Screening crystals of space group P3m1 that contain phosphorus by maximum zone-centre phonon frequency without LO shift

Among 12 crystals of space group P3m1 that contain phosphorus, one with a maximum zone-centre phonon frequency without LO shift of 538.1 cm⁻¹, within 20.0 cm⁻¹, is wanted. The calculations are done with MACE-MPA-0 in MACE 0.3.16, candidate by candidate.

From earlier calculations, the candidates have the following values of bulk modulus.

| candidate | bulk modulus (GPa) |
|---|---|
| Al3Ga3AsP5 | 86 |
| In3SbP2 | 53 |
| BaCd2SbP | 44 |
| AlGa3SbP3 | 68 |
| CaZn2AsP | 60 |
| Al2In4Sb3P3 | 54 |
| GaIn2As2P | 58 |
| SrCd2SbP | 42 |
| CrCoAsP | 115 |
| CaCd2SbP | 42 |
| B2PN | 187 |
| Al6As3P2N | 85 |

For crystals of space group P3m1 that contain phosphorus, a higher bulk modulus has mostly gone together with a higher maximum zone-centre phonon frequency without LO shift in earlier results, and this helps us decide which candidate to try.

A first calculation for CaZn2AsP gives 250.0 cm⁻¹. The value lies below the target. We therefore choose a crystal with a higher bulk modulus, namely CrCoAsP (115 GPa), which gives 317.9 cm⁻¹. That is too low. Moving to a higher bulk modulus, we take B2PN, whose bulk modulus is 187 GPa. Its result is 731.0 cm⁻¹. The search ends without finding the crystal. As the rule guiding the search and the results so far suggest, its bulk modulus should be between 115 GPa and 187 GPa. No candidate that has not yet been tried lies in this interval. Of the crystals computed, B2PN gave the closest value, 731.0 cm⁻¹.